**A search among crystals that contain nitrogen for a given bulk modulus**

Among 14 crystals that contain nitrogen, a crystal with a bulk modulus of 154 GPa, within 7 GPa, is sought. Each candidate is calculated in turn with MACE-MPA-0+D3(BJ) using MACE.

Previously calculated values of volume per atom are as follows.

| candidate | volume per atom (Å³) |
|---|---|
| YSc4In2N7 (Cm) | 12.06 |
| YScInN3 (Imm2) | 12.76 |
| Y2Sc3N5 (C2/m) | 12.61 |
| YScAl2N4 (R-3m) | 10.43 |
| Y2Al3GaN6 (Cm) | 12.81 |
| ScInN2 (P3m1) | 14.83 |
| HfSi5N8 (R-3m) | 9.12 |
| ZrNCl (Pmmn) | 20.18 |
| Zr3Ge3N8 (Imm2) | 12.12 |
| Y2ScInN4 (P2/m) | 13.11 |
| AlGa2In3N6 (P1) | 13.16 |
| Al4As2PN (I-4) | 18.19 |
| AlBN2 (P3m1) | 8.11 |
| TaNbN2 (Imm2) | 10.73 |

As a guide, earlier data on crystals that contain nitrogen show that the bulk modulus is mostly lower for those whose volume per atom is larger.

For YScInN3, the first candidate, the bulk modulus comes out as 184 GPa.

The result is too high. The next candidate, AlGa2In3N6, has a larger volume per atom (13.16 Å³) and gives 138 GPa.

Since the value falls short of the target, a crystal with a smaller volume per atom is chosen next. This is Y2Al3GaN6, at 12.81 Å³, which gives 151 GPa.

The search ends here, since this crystal meets the target within the tolerance.